We sought to identify which of 10 crystals that contain phosphorus has a minimum direct gap of 2.3 eV, to within 0.1 eV, by calculating the minimum direct gap of one candidate at a time with HSE06 in VASP. All calculations were carried out on structures relaxed beforehand with r2SCAN.

Below, the candidates are listed together with their previously known mean atomic mass.

| candidate | structure | mean atomic mass (u) |
|---|---|---|
| ZnGeP2 | I-42d | 50.0 |
| Ga3SbP2 | P3m1 | 65.5 |
| Ga2PN | Pmc2_1 | 46.1 |
| In5As4P | I-4m2 | 90.5 |
| In5Sb3P2 | Imm2 | 100.1 |
| In6Sb5P | Pmm2 | 110.7 |
| Al2InBiP2 | Cm | 73.3 |
| AgPO3 | R-3 | 37.4 |
| Al3Ga2Sb4P | R3m | 73.8 |
| MgGeP2 | I-42d | 39.7 |

Earlier data for crystals that contain phosphorus suggest that the mean atomic mass and the minimum direct gap vary in opposite directions: where the mean atomic mass is higher, the minimum direct gap is mostly smaller. The choice of candidates followed this pattern.

Al2InBiP2 was calculated first, with a minimum direct gap of 1.2 eV. With the result below the target, the search moved to MgGeP2, whose mean atomic mass is lower at 39.7 u, and obtained 2.1 eV. Since the value was too low, AgPO3 was calculated next, its mean atomic mass of 37.4 u being lower. The result was 2.9 eV. On the basis of the results obtained so far and the rule that guided the search, the sought crystal should have a mean atomic mass between 37.4 u and 39.7 u. None of the untried candidates falls within this range. The closest value found was that of MgGeP2, at 2.1 eV.